## Ionisation energy across films with (100) faces: finding a match to the target

Here 12 films with (100) faces are screened for an ionisation energy of 7.238 eV, with a tolerance of 0.090 eV, by calculating one candidate after the other with PBEsol in GPAW.

Earlier calculations already give the band gap for every candidate, as listed here:

| candidate | crystal structure | film | band gap (eV) |
|---|---|---|---|
| PbCl2(100) | Pnma | 11.3 Å | 2.846 |
| MgZn2O3(100) | Cmc2_1 | 14.6 Å | 1.728 |
| Si5C(100) | I-4m2 | 3.6 Å, H-capped | 0.825 |
| Te8S(100) | C2 | 7.4 Å | 0.775 |
| Zn2HgTe2Se(100) | Imm2 | 4.3 Å | 1.586 |
| AlGa2SbAs2(100) | Pmn2_1 | 8.2 Å | 0.831 |
| SrCa2F6(100) | I4/mmm | 3.9 Å | 6.011 |
| ZnCd2S3(100) | C2 | 12.0 Å | 1.680 |
| InAlN2(100) | Pna2_1 | 14.3 Å | 1.021 |
| NbCo2SbS2(100) | Pmn2_1 | 3.6 Å | 0.216 |
| SiGeSn2O8(100) | Cmm2 | 9.6 Å | 0.939 |
| LiGaS2(100) | Pna2_1 | 6.5 Å | 2.469 |

Earlier results for films with (100) faces show that those with a larger band gap mostly have a higher ionisation energy, which helps guide the choice of the next candidate.

First up is Te8S(100), with a result of 4.843 eV. As the result lies below the target, the search continues with SrCa2F6(100), where the band gap is larger at 6.011 eV, and obtains 7.219 eV. This crystal fits the requirement, so no further candidates need to be checked.